### Lattice parameter c of Mn2AlAg (P4/mmm) as a function of share of Mn replaced by Cu

The aim is the share of Mn replaced by Cu giving Mn2AlAg (P4/mmm) a lattice parameter c of 7.251 Å, within 0.009 Å, found by LDA calculations in VASP 6.6.1. Results are available solely for 0, 6.25, 12.5 and 25 %.

The first run, at 0 %, gives 7.300 Å.

Since the result at the extreme setting was already too high, the search continues on the one remaining side with 6.25 %, which gives 7.289 Å.

A straight line through the last two runs reaches the target at about 27.8 %, and the nearest available setting, 25 %, gives 7.125 Å.

A linear estimate places the target at about 10.6 %. The run at the nearest setting, 12.5 %, yields 7.253 Å.

The result matches the target of 7.251 Å within the tolerance, so the search ends after four runs.